A crystal with the wanted density among crystals of space group P6_3/mmc

The question is which of 12 crystals of space group P6_3/mmc has a density of 2.73 g/cm³, within 0.20 g/cm³. I calculate the density with PBEsol in VASP, one candidate at a time. For each candidate, the mean atomic mass is already known. The table gives it.

```
candidate  mean atomic mass (u)
MnInO3                     43.6
NbP                        61.9
BaTaS3                     82.9
LiZn3                      50.8
LiAlO2                     16.5
HfNb4C3                    73.3
V2PC                       36.2
LiAuSn                    107.5
HfAl2                      77.5
SrSnS3                     60.5
TiClF                      34.1
ScMoC2                     41.2
```

I let earlier results for crystals of space group P6_3/mmc guide the choice. In those, the density is mostly higher where the mean atomic mass is higher.

I start with ScMoC2, which gives 6.30 g/cm³. The value is too high. Next is LiAlO2, with a lower mean atomic mass of 16.5 u, and it gives 2.80 g/cm³. This lies within the tolerance, so the search ends with this crystal after two runs.